Determination of the biaxial strain in the (001) plane at which TiSi (Cmmm) attains a prescribed density

For TiSi (Cmmm), the biaxial strain in the (001) plane is sought at which the density amounts to 4.364 g/cm³, with a tolerance of 0.010 g/cm³. Calculations with PBE in VASP serve to find it. The settings open to calculation are restricted to -1.5, 0, +1.5 and +3 %.

The first run, at 0 %, gives 4.329 g/cm³. Because the current result is too low and stretching a crystal usually lowers its density, the search proceeds to -1.5 %. The value found there is 4.403 g/cm³. Although the results for the neighbouring settings -1.5 % and 0 % lie on either side of the target of 4.364 g/cm³, both fall outside the tolerance. The best available result is therefore that for 0 %, namely 4.329 g/cm³. If the result is assumed to vary linearly between -1.5 % and 0 %, the target corresponds to about -0.7 %.